The question was at which pressure the density of SiO2 (rutile) came to 4.33 g/cm³, within 0.01 g/cm³. This was answered by r2SCAN calculations in VASP. Only the settings 0, 2, 4 and 8 GPa were available for runs.

Started at 0 GPa. Result: 4.27 g/cm³. So far the result was too low. It is known that pressure raises the density. On that basis 2 GPa was chosen next. It gave 4.30 g/cm³.

Fitting a straight line to the last two runs gave about 4.0 GPa. The closest setting on hand, 4 GPa, was run next and gave 4.32 g/cm³. The search ended here, since the result was inside the tolerance. Total: three runs.